# Which share of F replaced by Cl brings AlF3 (ReO3 type) to the target mean nearest-neighbour distance?

The aim is to find the share of F replaced by Cl at which AlF3 (ReO3 type) reaches a mean nearest-neighbour distance of 1.8111 Å, to within 0.0300 Å. We use r2SCAN calculations, run in VASP 6.6.1. The settings we can compute are limited to 0, 16.7, 50, 83.3 and 100 %.

The starting point is 100 %, with a result of 2.3222 Å.

A first run at the outermost setting gave a value that was too high. The only way to go from there is toward the other end, so we tried 83.3 % next and got 2.1442 Å.

Drawing a straight line through the last two results puts the target at about 52 %. We run at 50 %, the closest setting available, and get 2.0003 Å.

A linear estimate based on the last two runs gives about 6 %. The closest available choice is 0 %, which yields 1.7961 Å.

That falls within the tolerance, which finishes the search after four runs.

Below is the full list of runs described so far, in the order in which they were made.

```
share replaced (%)  mean nearest-neighbour distance (Å)
100                                              2.3222
83.3                                             2.1442
50                                               2.0003
0                                                1.7961
```